The pressure at which the mean nearest-neighbour distance of Ta2InBiSe8 (P2) reaches 2.6155 Å, within 0.0004 Å, is sought by calculations with PBE+D3(BJ) in VASP 6.6.1. Calculations can be carried out at 0, 0.5, 1, 1.5 and 2 GPa and at no other settings.

A first run is made at 2 GPa and gives 2.6091 Å. Because pressure usually brings the atoms closer together, and the value so far is too low, the search was moved to 1.5 GPa. A value of 2.6113 Å was found. A linear estimate from the last two runs places the target at about 0.55 GPa. The run is made at 0.5 GPa, the nearest available setting, and gives 2.6157 Å. With this, 2.6155 Å is reached within the tolerance, and no further setting is tried.